# Finding the pressure at which ZnTe (P6_422) has the wanted lattice parameter c

We want to find the pressure at which the lattice parameter c of ZnTe (P6_422) comes to 9.63 Å, to within 0.01 Å, using SevenNet-l3i5 calculations in SevenNet. The setup allows runs at 0, 2, 4, 6 and 8 GPa only, and nothing in between.

The search begins at 8 GPa, with a result of 9.51 Å.
Our current value was too low. Physics helps here: pressure usually shortens the lattice parameters. That fixes the side of the next setting, 4 GPa, and the run there gave 9.63 Å.
This result is inside the tolerance, so the search is complete.